I looked for the strain along [11-20] under uniaxial stress at which Ni2SbAs (P-6m2) has a Fermi velocity of 5.648 ×10⁵ m/s, within 0.010 ×10⁵ m/s. The runs used PBEsol in VASP 6.6.1. The calculations can only be done at -1.5, 0, +1.5 and +3 %, so those are the values to pick from.

The first run, at -1.5 %, gave 5.927 ×10⁵ m/s. The first run used a setting at one end of the range, and its value was too high. So only settings on one side are left. Next I tried 0 %. It gives 5.846 ×10⁵ m/s. Drawing a straight line through the last two points gives about +3.7 %. The closest I could run was +3 %, which gave 5.652 ×10⁵ m/s. This lies within the tolerance of the target. The search took three runs.